Adjusting share of Zn replaced by Mg to reach a target mean nearest-neighbour distance for Zn (hcp)

The task is to find the share of Zn replaced by Mg at which Zn (hcp) has a mean nearest-neighbour distance of 2.597 Å, to within 0.020 Å. I use PBEsol in VASP 6.6.1 for the runs. The available settings are 0, 33.3, 50, 83.3 and 100 %. I cannot run the calculation at any other value.

My first run is at 100 % and gives 3.152 Å. Because the first run, at the end of the range, gave a value that was too high, I could only move in one direction. I chose 50 % and obtained 2.682 Å. From the last two runs, a linear estimate gives roughly 41 %. I use 33.3 %, as close as the settings allow, and get 2.659 Å. That moved toward the target without reaching it. I continue in the same direction to 0 % and get 2.609 Å. That is within the tolerance, so the search stops here.